### Selecting from crystals that contain oxygen by band gap

Which of 9 crystals that contain oxygen reaches a band gap of 3.9 eV, within 0.2 eV? We answer this with PBE+D3(BJ) in the unnamed code, calculating one candidate at a time. Each candidate already has a volume per atom from earlier calculations. The table collects these values.

| candidate | volume per atom (Å³) |
|---|---|
| SnO (CsCl type) | 14.9 |
| CrO2 (P6_3/mmc) | 9.8 |
| SiO2 (Fd-3m) | 17.2 |
| CoO (wurtzite) | 11.2 |
| Ag2O (Pn-3m) | 17.9 |
| H4CO (P2_12_12_1) | 8.4 |
| HfSiO4 (I4_1/amd) | 10.9 |
| Al2O3 (Pmm2) | 9.6 |
| InMoSbO6 (P2_12_12) | 14.0 |

Earlier results for crystals that contain oxygen show that those with a larger volume per atom mostly have a smaller band gap. This guides the choice among the candidates.

1. Ag2O comes first and gives a band gap of 0.0 eV.
2. Since the value is too low, we move to a smaller volume per atom and calculate CoO (11.2 Å³), which yields 0.1 eV.
3. The result falls short of the target. We pick H4CO, with a smaller volume per atom of 8.4 Å³, and obtain 5.6 eV.
4. The last two results, joined by a straight line, point to a volume per atom of about 9.3 Å³. Of the candidates left, Al2O3 lies closest with 9.6 Å³. It gives 3.8 eV.

That matches the target of 3.9 eV within the tolerance, and the search ends after four runs.